The biaxial strain in the (001) plane is varied until the band gap of Ba2TiSnO6 (Pmm2) equals 1.622 eV to within 0.020 eV. Each run is a calculation with RPBE in SIESTA 5.4.2. Prior to these calculations, all structures were relaxed with PBE. The set of admissible settings is restricted to -1.5, -0.75, 0, +0.75 and +1.5 %.

A first calculation is carried out at +1.5 %. It gives 1.483 eV. At the extreme setting used first, the computed value is too low. The remaining settings lie on a single side, and +0.75 % is taken next. It gives 1.578 eV. The last step went in the right direction but not far enough, so the next run is made further on, at -0.75 %. It gives 1.767 eV. Since the results at -0.75 % and +0.75 % bracket the target, a run at the intermediate setting 0 % follows, yielding 1.673 eV. The target of 1.622 eV lies between the results for 0 % and +0.75 %, which are neighbouring settings, but neither result is within the tolerance. The closer of the two is +0.75 %, with 1.578 eV. Linear interpolation between the two results places the target at about +0.40 %.